The target is a lattice parameter b of 4.1699 Å for Ti4CN3 (Pmmm), within 0.0030 Å. We calculate with PBEsol in the unnamed code to locate the pressure that gives it. Runs are available at 0, 3, 6, 9 and 12 GPa and at no other setting.

We start at 0 GPa and obtain 4.2232 Å. It is known that pressure usually shortens the lattice parameters. As the present result is too high, the search continues with 3 GPa and finds 4.2092 Å.

From the last two runs, a linear estimate puts the target at about 11.4 GPa. The run at 12 GPa, the nearest available setting, returns 4.1703 Å. That meets the target of 4.1699 Å within the tolerance, and the search stops after three runs.

The following table records all runs of this study in the sequence in which we perform them.

| pressure (GPa) | b (Å) |
|---|---|
| 0 | 4.2232 |
| 3 | 4.2092 |
| 12 | 4.1703 |